## Dependence of the gap between filled and empty levels of YNbO4 (C2/c) on share of O replaced by N

The task is to locate the share of O replaced by N for which the gap between filled and empty levels of YNbO4 (C2/c) equals 1.18 eV, with a tolerance of 0.02 eV. All runs use r2SCAN in VASP. Runs can be carried out at 0, 3.12, 6.25 and 12.5 %, and at no other settings.

The first run, at 0 %, gives 4.12 eV. Because the opening run at the extreme end of the range already produced a value above the target, the search could move in one direction only. At 3.12 % the result was 1.29 eV.

The direction of the last step was correct, but the target was not reached. Continuing to 6.25 % gives 1.24 eV. A linear estimate based on the last two results gives about 10.0 %. At 12.5 %, the nearest available setting, the value is 1.13 eV. The target 1.18 eV falls between the results for 6.25 % and 12.5 %, which are adjacent settings. Both miss the tolerance. Closest: 12.5 %, at 1.13 eV. A straight line between the two results crosses the target near 9.7 %.